The substitution energy across gallium-doped crystals that contain silicon and a match to the target

I went looking among 9 gallium-doped crystals that contain silicon for one with a substitution energy of 0.5 eV (tolerance 0.1 eV), running Quantum ESPRESSO 7.5 with PBE on one candidate after another. Here is the change in volume per atom for each candidate, taken from earlier calculations:

```
candidate  crystal structure                      defect  change in volume (%)
NiSi2               fluorite  Ga-doped, cell of 24 atoms                 0.398
Si6GeC                    R3  Ga-doped, cell of 32 atoms                −0.236
WSi2                  I4/mmm  Ga-doped, cell of 27 atoms                 0.695
Si7Ge5                  P3m1  Ga-doped, cell of 36 atoms                 0.414
Si2N2O                Cmc2_1  Ga-doped, cell of 30 atoms                 2.500
Si3N4                 P6_3/m  Ga-doped, cell of 28 atoms                 2.392
Si2GeN4                   P1  Ga-doped, cell of 28 atoms                 0.868
GeSiC2                   R3m  Ga-doped, cell of 28 atoms                 0.964
Si3Ge                     Pm  Ga-doped, cell of 24 atoms                 0.706
```

From what we already know about gallium-doped crystals that contain silicon, a higher substitution energy usually comes with a larger change in volume per atom. That guided the next pick.

The first candidate was Ga-doped Si3N4. Its substitution energy is 3.5 eV. That was too high. I tried Ga-doped WSi2 next, with a change in volume per atom of 0.695 %, which is smaller, and found 0.6 eV. So this is the crystal I was looking for, and I stopped after two runs.